For ZnRh2O4 (spinel), the aim is an in-plane stress of -4.432 GPa, within 0.500 GPa, by adjusting the biaxial strain in the (001) plane. Each run is calculated with PBE in VASP. No settings other than -2, -1, +1 and +2 % were accessible to the calculations.

The initial run at +2 % yields 4.426 GPa.
The value so far is too high. Since more stretching needs more tensile stress, the next setting is +1 %, which gives 2.264 GPa.
A straight line through the last two runs reaches the target at about -2.1 %. The nearest available setting, -2 %, gives -4.730 GPa.
The search thus ends after three runs, the target of -4.432 GPa being met within the tolerance.

Each run described above appears in the table below, in the order carried out.

| strain (%) | in-plane stress (GPa) |
|---|---|
| 2 | 4.426 |
| 1 | 2.264 |
| -2 | -4.730 |